We look for an elastic constant C12 of 117.95 GPa, within 5.00 GPa, among 11 crystals of three elements. The candidates are calculated one after the other with MACE-MPA-0, run in MACE.

Earlier calculations provide a useful starting point. The table lists the volume per atom of every candidate.

| candidate | structure | volume per atom (Å³) |
|---|---|---|
| ZrHfO4 | P-4m2 | 11.5 |
| FeNi2Te4 | spinel | 21.5 |
| Ga3AsP2 | P3m1 | 21.8 |
| ZrHfC2 | P4/mmm | 12.9 |
| CdGeN2 | I-42d | 13.5 |
| Ba2TiTe4 | I4/mmm | 36.6 |
| LiSiPb | P6_3/mmc | 21.7 |
| CdZnS2 | I-42d | 23.0 |
| CdNiO2 | Fd-3m | 11.4 |
| Au2PdSn | F-43m | 18.5 |
| MgGa2Sb2 | R-3m | 27.1 |

Among crystals of three elements, a larger volume per atom has mostly gone with a lower elastic constant C12 in earlier results. This helps us decide which candidate to try.

1. The first candidate is ZrHfC2, which gives 152.37 GPa.
2. Too high. To bring the value down, we move to a larger volume per atom. The next candidate is Au2PdSn with 18.5 Å³, and it gives 110.45 GPa.
3. That is too low, so next we pick a crystal with a smaller volume per atom: CdGeN2, at 13.5 Å³. It gives 119.86 GPa.

The result lies within the tolerance, so we have found the crystal we wanted after three runs.